This search asks which of 9 crystals of three elements reaches a volume per atom of 25.3 Å³, within 0.4 Å³. We use rev-vdW-DF2 in VASP and calculate one candidate at a time.

The table below gives the known mean atomic mass of each candidate.

| candidate | structure | mean atomic mass (u) |
|---|---|---|
| HfPtTe4 | P2/m | 147 |
| CrPtSe4 | P-3m1 | 94 |
| GaBN2 | C2/m | 27 |
| WMoTe4 | C2/m | 132 |
| ScInSe3 | P3m1 | 79 |
| Mo2Te3Se | P3m1 | 109 |
| GeBi2Te4 | I-4m2 | 143 |
| WMoS4 | P-3m1 | 68 |
| AsSI | Pnma | 78 |

Our choice was guided by earlier results for crystals of three elements, which show that those with a higher mean atomic mass mostly also have a larger volume per atom.

Our first choice is GeBi2Te4, with a calculated volume per atom of 33.5 Å³. That is too high. The next candidate should have a lower mean atomic mass, so we choose CrPtSe4, with 94 u, and obtain 20.5 Å³. The last two results define a straight line, which meets the target at a mean atomic mass of about 112 u. Of the remaining candidates, Mo2Te3Se with 109 u is nearest to this, and it gives 24.0 Å³. That is too low. The next candidate should have a higher mean atomic mass, so we choose WMoTe4, with 132 u, and obtain 25.4 Å³. This is the crystal we were looking for, so the search ends here after four runs.